Exercise: screening crystals of space group Pm-3m that contain sulfur by longitudinal speed of sound

Which of 10 crystals of space group Pm-3m that contain sulfur has a longitudinal speed of sound of 3.75 km/s, within 0.10 km/s? The longitudinal speed of sound is calculated with PET-MAD-S 1.6 in UPET 0.3.1, one candidate at a time.

From earlier calculations we already know the mean nearest-neighbour distance of every candidate. These values are collected in the following table.

```
candidate,mean nearest-neighbour distance (Å)
BaSr3S4,3.0772
Lu4SeS3,2.7169
SnPb3SeS3,3.0010
Ca4SO3,2.5463
Ge4Te3S,2.9293
In4SeS3,2.8505
Ca4S3O,2.7699
CdPb3S4,2.9361
Lu4Se3S,2.7799
Ge4TeS3,2.7971
```

Earlier calculations on crystals of space group Pm-3m that contain sulfur show that the longitudinal speed of sound mostly decreases as the mean nearest-neighbour distance increases. This rule, which we apply only to crystals of space group Pm-3m that contain sulfur, guides the choice. The first candidate is Ge4TeS3, and its longitudinal speed of sound comes out as 4.63 km/s. Too high. We therefore choose Ge4Te3S, whose mean nearest-neighbour distance is larger (2.9293 Å), and find 4.28 km/s. The result is above the target. The next candidate should have a larger mean nearest-neighbour distance, so we take SnPb3SeS3 (3.0010 Å) and obtain 3.57 km/s. Drawing a straight line through the last two points, we expect the target near a mean nearest-neighbour distance of 2.9828 Å. The closest remaining candidate is CdPb3S4, at 2.9361 Å, which yields 3.75 km/s. This is the crystal we were looking for, so the search ends after four runs.